Aim of this series: pick out, from 11 crystals of three elements, a crystal with a formation energy of -2.67 eV/atom within 0.10 eV/atom, calculating one candidate at a time with PBEsol in ABINIT 10.8.3. The table below records the mean nearest-neighbour distance of the candidates, taken from earlier calculations.

| candidate | mean nearest-neighbour distance (Å) |
|---|---|
| Cr2GeC (P6_3/mmc) | 2.113 |
| Ca3PH3 (Pm-3m) | 2.678 |
| NaTaO3 (Cmcm) | 2.072 |
| Li8S3O (Pm-3m) | 2.239 |
| HfTiO4 (Pmc2_1) | 1.888 |
| ZrPd2Si2 (I4/mmm) | 2.469 |
| AlGaAu (half-Heusler) | 2.608 |
| YScN2 (P4/mmm) | 2.337 |
| Na3LiO2 (Pn-3m) | 2.318 |
| Rb2SnF6 (Fm-3m) | 2.231 |
| In2BrF (P4/mmm) | 3.060 |

Earlier results for crystals of three elements showed that those with a larger mean nearest-neighbour distance mostly had a higher formation energy. This guided the choice of candidates.

First candidate: YScN2. Its formation energy came out as -1.91 eV/atom. The last result was above the target. Next was Cr2GeC, chosen for its smaller mean nearest-neighbour distance of 2.113 Å, and it gave -0.16 eV/atom. The run on Cr2GeC did not follow the rule of thumb and took the result away from the target. Other factors besides the mean nearest-neighbour distance were at work. The search went on. Since the value was too high, the next candidate needed a smaller mean nearest-neighbour distance. HfTiO4, at 1.888 Å, was run and gave -3.25 eV/atom. Too low, so a crystal with a larger mean nearest-neighbour distance was taken next: NaTaO3 (mean nearest-neighbour distance 2.072 Å). It gave -2.72 eV/atom. The value fell within the tolerance, so the search ended with this crystal.